**Finding the biaxial strain in the (001) plane that gives Cu3Ag3Sn2 (Pmm2) the wanted mean nearest-neighbour distance**

We want the biaxial strain in the (001) plane at which Cu3Ag3Sn2 (Pmm2) has a mean nearest-neighbour distance of 2.7228 Å, within 0.0020 Å. The calculations for this are done with PBEsol in VASP. One practical point before we go on: calculations can be done only at -2, -1, 0, +1 and +2 %.

We start at 0 % and get 2.7499 Å.

The value so far is too high. Since stretching a crystal usually moves its atoms apart, the next run uses -2 %, and it gives 2.7242 Å. That is close enough to the target of 2.7228 Å, so the search stops here after two runs.